Screening of crystals that contain hafnium by mean nearest-neighbour distance

The aim is to identify which of 12 crystals that contain hafnium has a mean nearest-neighbour distance of 2.34 Å within 0.02 Å. Candidates are calculated one after another with PW91 in SIESTA 5.4.2.

Before the search, the mean atomic mass of each candidate is already available, as shown in the following table.

```
candidate                  mean atomic mass (u)
Hf2Te3Se (Pm)                             136.5
ZrHfO4 (Pmmn)                              55.6
HfTiO4 (P-4m2)                             48.4
Zr2HfTiO8 (C222)                           44.7
ZrHfO4 (Pc)                                55.6
ZrHf5C6 (C2/m)                             88.0
Hf4WSi5 (R-3m)                            103.8
HfNb2Mo2C5 (Imm2)                          61.6
ZrHfNb4N6 (C2/m)                           60.4
HfPbO3 (cubic perovskite)                  86.7
ZrHfCuP (P2_1/m)                           91.1
ZrHfC2 (R-3m)                              73.4
```

The choice of candidates is guided by earlier results for crystals that contain hafnium, in which a higher mean atomic mass mostly goes with a larger mean nearest-neighbour distance. The search starts with HfPbO3, which gives 2.25 Å. The last result falls short of the target. A candidate with a higher mean atomic mass is therefore calculated: ZrHfCuP (91.1 u), which yields 2.53 Å. The last result exceeds the target. A candidate with a lower mean atomic mass is therefore calculated: ZrHf5C6 (88.0 u), which yields 2.33 Å. This crystal is therefore accepted as the one looked for, and the search is concluded.